This search finds the strain along [001] under uniaxial stress for which TaWMo2S8 (Pmm2) reaches a transverse strain of -0.11 %, with a tolerance of 0.03 %. Runs use PBE+D3(BJ) in VASP 6.6.1. The answer must come from runs at -1.6, -0.8, +0.8 and +1.6 %, since these are the only settings that can be computed.

A first calculation at +1.6 % yields -0.25 %.

The value is too low. Since a crystal that is stretched in one direction usually shrinks across it, the next run uses -0.8 %, which gives 0.13 %.

A straight-line estimate gives about +0.72 %. The nearest setting, +0.8 %, yields -0.13 %.

That meets the target within the tolerance. The search stops here after three runs.